Calculations with MACE-MPA-0 in MACE 0.3.16 are made one candidate at a time to find which of 14 crystals that contain tin has a formation energy of -2.7604 eV/atom, within 0.1000 eV/atom.

Values of volume per atom for all candidates are available from previous calculations:

```
candidate                volume per atom (Å³)
K4SnO4 (P-1)                            21.18
La2SnPbSe6 (I4/m)                       29.44
Zn4SiSnO8 (P2/m)                        10.74
TiSnO4 (Cmmm)                           11.63
BaSn2PbO6 (I-42m)                       14.29
Hf4GeSn3 (P-43m)                        32.65
Ca4SnPbO8 (P2/m)                        13.93
Ni4CuPdSn2 (R-3m)                       13.74
Sr2ZrTi2SnPb2O12 (I4mm)                 13.56
Si2GeSnTe8 (P3)                         50.50
ZnSnN2 (R3m)                            14.10
Ba4Sn5PbO15 (P4/mmm)                    14.52
InCu2Au2Sn (I4mm)                       18.67
Zr2NbSnO8 (P-4m2)                       11.71
```

The choice of candidates follows a trend seen in earlier results for crystals that contain tin, where a larger volume per atom mostly goes with a higher formation energy.

1. The search starts with La2SnPbSe6, which gives -0.9423 eV/atom.
2. With the result too high, the search turns to a smaller volume per atom. Zr2NbSnO8, with 11.71 Å³, gives -2.7867 eV/atom.

This matches the target within the tolerance, so this crystal is the one sought.